### Biaxial strain in the (001) plane as a control on the strain normal to the plane of Na2CO3 (C2/m)

Our target is a strain normal to the plane of 0.659 % for Na2CO3 (C2/m), within 0.200 %. We vary the biaxial strain in the (001) plane and calculate each setting with PBE in VASP 6.6.1. The answer has to come from a fixed set of settings, because runs are possible only at -1.5, -0.75, +0.75 and +1.5 %.

We start with +0.75 % and obtain -0.717 %.

The last value is too low, and a crystal that is stretched in a plane usually gets thinner across it. So we step to -0.75 %, where the calculation returns 0.770 %. This result meets the target within the tolerance, and the search ends.